Among 11 crystals of space group Pm, we want one with a shear modulus of 19.1 GPa, give or take 3.0 GPa. The calculations use MACE-MPA-0+D3(BJ) in MACE and treat one candidate per run.

We start from the volume per atom of the candidates, taken from earlier calculations and collected in the table below.

```json
[
  {"candidate": "Bi2Sb2TeSe2S3", "volume per atom (Å³)": 27.0},
  {"candidate": "GaIn3AsP3", "volume per atom (Å³)": 25.1},
  {"candidate": "GaIn5As5P", "volume per atom (Å³)": 27.2},
  {"candidate": "SiGeSnN4", "volume per atom (Å³)": 12.5},
  {"candidate": "BiSb3Te6", "volume per atom (Å³)": 32.2},
  {"candidate": "Hf2GeSnO8", "volume per atom (Å³)": 11.2},
  {"candidate": "Ga4Sb2AsP", "volume per atom (Å³)": 24.9},
  {"candidate": "W2Mo2TeSe7", "volume per atom (Å³)": 21.0},
  {"candidate": "HfZnAl2N4", "volume per atom (Å³)": 11.9},
  {"candidate": "Sb8SeS11", "volume per atom (Å³)": 24.3},
  {"candidate": "TiSi8SnC10", "volume per atom (Å³)": 11.1}
]
```

For crystals of space group Pm, earlier results suggest that the shear modulus is mostly lower when the volume per atom is larger. The choice of candidates follows this trend.

For the first candidate, Hf2GeSnO8, the calculation gives 44.8 GPa. Since the value is too high, we pick W2Mo2TeSe7, whose volume per atom is larger at 21.0 Å³. The calculation gives 31.6 GPa. The linear estimate from the last two results is a volume per atom of about 30.3 Å³. We take BiSb3Te6, the nearest candidate left with 32.2 Å³, and obtain 17.7 GPa. Its result is within the tolerance, so the search stops here with this crystal as the answer.